At which biaxial strain in the (010) plane does TiBr2F2 (Cmmm) have a minimum direct gap of 0.692 eV, within 0.009 eV? We answer this question with PBE+D3(BJ) calculations in GPAW 26.7.0. Only the settings -2, -1, 0, +1 and +2 % are open to us for calculations.

We begin with a run at +2 %, which gives 0.756 eV. I start at one end of the range, and the result is too high. This leaves settings on one side only. With 0 %, the value becomes 0.667 eV. Drawing a straight line through the last two results, we place the target at about +0.6 %. At +1 %, the nearest setting we can use, the result is 0.713 eV. Settings 0 % and +1 % sit next to each other, and their results enclose 0.692 eV. Neither one is close enough, so the search ends without a match. The nearest result comes from +1 % (0.713 eV). Interpolating linearly between them gives about +0.5 %.